The aim is to find the strain along [010] under uniaxial stress at which TiVO4 (P2_1/m) has a mean nearest-neighbour distance of 1.7840 Å to within 0.0005 Å. Each run is a PBEsol calculation in Quantum ESPRESSO. Calculations are available only at -3, -2, -1 and 0 %.

A first calculation at 0 % returns 1.7871 Å. The current value is too high. It is known that stretching a crystal usually moves its atoms apart. Accordingly, -1 % comes next and yields 1.7841 Å. This meets the target within the tolerance, which ends the search.